## A wanted change in volume per atom and where to find it among cadmium-doped crystals

In this example we search 12 cadmium-doped crystals for a change in volume per atom of 0.9 %, allowing 0.1 %, and we calculate the change in volume per atom of one candidate at a time with MACE-MPA-0 in MACE 0.3.16.

The following table summarises the distance to the site's neighbours for all candidates, as obtained in earlier calculations.

| candidate | crystal structure | defect | mean distance to neighbours (Å) |
|---|---|---|---|
| Nb2AlC | P6_3/mmc | Cd-doped, −0.75% biaxial strain in the (0001) plane, cell of 32 atoms | 3.01 |
| CaMgNi4 | F-43m | Cd-doped, cell of 24 atoms | 2.95 |
| AlIn3P4 | P-42m | Cd-doped, −2.4% biaxial strain in the (001) plane, cell of 32 atoms | 2.56 |
| AlB2N3 | I-4m2 | Cd-doped, cell of 30 atoms | 2.06 |
| MnZn | CsCl type | Cd-doped, cell of 32 atoms | 2.71 |
| YAl4N5 | C2/m | Cd-doped, cell of 60 atoms | 2.34 |
| Al2InP3 | Cmc2_1 | Cd-doped, cell of 36 atoms | 2.61 |
| Sc2Al2InN5 | R-3m | Cd-doped, cell of 40 atoms | 2.30 |
| ScAlIn2O6 | R3 | Cd-doped, cell of 40 atoms | 2.27 |
| Al3GaIn2N6 | P3m1 | Cd-doped, cell of 48 atoms | 2.18 |
| LaIn5Rh | P4/mmm | Cd-doped, cell of 28 atoms | 3.33 |
| GaInSbN | R3m | Cd-doped, cell of 28 atoms | 2.19 |

Among cadmium-doped crystals, a larger distance to the site's neighbours has mostly gone together with a smaller change in volume per atom in earlier results. We use this trend to decide which candidate to try next. The first candidate is Cd-doped ScAlIn2O6, and the calculation gives a change in volume per atom of 4.1 %. Since the result is too high, Cd-doped LaIn5Rh comes next. Its distance to the site's neighbours of 3.33 Å is larger. The calculation gives -0.3 %. By a linear estimate from the last two results, the target should lie at a distance to the site's neighbours of about 3.04 Å. The candidate left that comes nearest is Cd-doped Nb2AlC, with 3.01 Å, and its result is 0.9 %. This crystal thus meets the target of 0.9 % within the tolerance, and the search is complete after three runs.